Screening crystals that contain aluminium for a given band gap

To find a band gap of 3.75 eV, within 0.10 eV, among 14 crystals that contain aluminium, I ran PBEsol+D3 calculations in SIESTA for one candidate after another. These values refer to structures relaxed beforehand with PBE.

The mean atomic mass of each candidate is already known and is listed below.

| candidate | structure | mean atomic mass (u) |
|---|---|---|
| LaAlO3 | cubic perovskite | 42.8 |
| Al10GaBN12 | P1 | 21.6 |
| Al5GaN6 | P31m | 24.1 |
| AlGa4Sb5 | R3m | 91.5 |
| AlGa2N3 | Cm | 34.7 |
| Al3Ga2Sb5 | Cm | 82.9 |
| AlN | P6_3/mmc | 20.5 |
| La2AlGaO6 | P4/mmm | 47.1 |
| Al4B2P5N | P1 | 24.9 |
| AlB5P5N | P31m | 20.8 |
| Al3Ga2As2P3 | R3m | 46.3 |
| AlGa4In3N8 | R-3m | 47.6 |
| Al6P5N | P31m | 27.6 |
| Al5InAs5P | Cm | 54.6 |

For crystals that contain aluminium, previous results indicate that the mean atomic mass and the band gap tend to move in opposite directions: where the mean atomic mass is higher, the band gap is mostly smaller. This informs the order of candidates.

For the first candidate, La2AlGaO6, the band gap comes out as 3.29 eV.

Too low, so LaAlO3 was next, as its mean atomic mass of 42.8 u is lower. The result was 3.37 eV.

A linear estimate from the last two results points to a mean atomic mass near 22.4 u. The closest remaining candidate is Al10GaBN12, at 21.6 u, which gives 3.68 eV.

This crystal is therefore the one that was sought.